Crystals that contain lithium: selection by formation energy

Sought: a crystal, out of 15 crystals that contain lithium, whose formation energy is within 0.10 eV/atom of -1.73 eV/atom. Method: vdW-DF-cx. Program: SIESTA 5.4.2. One candidate per run.

For each candidate, the mean nearest-neighbour distance from earlier calculations is as follows.

| candidate | structure | mean nearest-neighbour distance (Å) |
|---|---|---|
| LiZrPb2 | P4/nmm | 2.949 |
| LiSnBi | half-Heusler | 3.143 |
| LiScNbAlO6 | Pm | 1.897 |
| LiNbCl6 | R-3 | 2.394 |
| LiAlSe2 | R3m | 2.381 |
| Li2WSnO6 | R3 | 1.955 |
| LiInGe | half-Heusler | 2.756 |
| Li2CuAs | Heusler | 2.600 |
| Li2ZrWO6 | R3 | 1.961 |
| LiMgCd | half-Heusler | 2.767 |
| NaLi2As | Heusler | 2.806 |
| Li2CuP | Heusler | 2.529 |
| NaLi2Sb | Heusler | 2.973 |
| Li4ZrTiO6 | C2 | 2.022 |
| LiTaCu2S4 | P-42m | 2.346 |

In earlier results for crystals that contain lithium, mean nearest-neighbour distance and formation energy mostly rise together, with a larger mean nearest-neighbour distance corresponding to a higher formation energy. Candidates are chosen accordingly.

LiScNbAlO6 is taken first. Result: -3.09 eV/atom. The result is too low. LiNbCl6, with a larger mean nearest-neighbour distance of 2.394 Å, follows and gives -1.68 eV/atom. This meets the target within the tolerance, and the search among the crystals ends here.